### Locating a desired shear modulus among crystals that contain lithium

To find a crystal with a shear modulus of 28 GPa (tolerance 3 GPa) among 14 crystals that contain lithium, we calculated candidates individually with MACE-MPA-0+D3(BJ) in MACE.

As a starting point, the following table gives the volume per atom of each candidate from earlier calculations.

```
candidate    structure  volume per atom (Å³)
LiScNbAlO6          Pm                 12.35
Li2TiTeO6           R3                 10.04
Li7Cu2N3          R-3m                 10.50
Li3TaNb2O9          Cm                 12.68
Li4TaNb3O12         R3                 10.72
Li2CdSiO4       C222_1                 11.83
LiNbSO            C2/m                 12.83
LiAgS             Cmcm                 17.52
RbLiNb2O6           R3                 16.08
Li2PtH4         I4/mmm                  9.24
Li2MgO2          P-3m1                  8.53
Li3AlGa2O6        C2/m                  8.56
Li4I3Cl           P3m1                 28.11
SrLi2TaNbO7       I4mm                 12.05
```

In earlier results for crystals that contain lithium, those with a larger volume per atom were mostly found to have a lower shear modulus, and the candidates were selected accordingly.

With Li7Cu2N3 as the first candidate, the shear modulus is 44 GPa. Being too high, the value calls for a larger volume per atom. For Li3TaNb2O9, with 12.68 Å³, the result is 27 GPa. This crystal is therefore the one sought, and the search ended after two runs.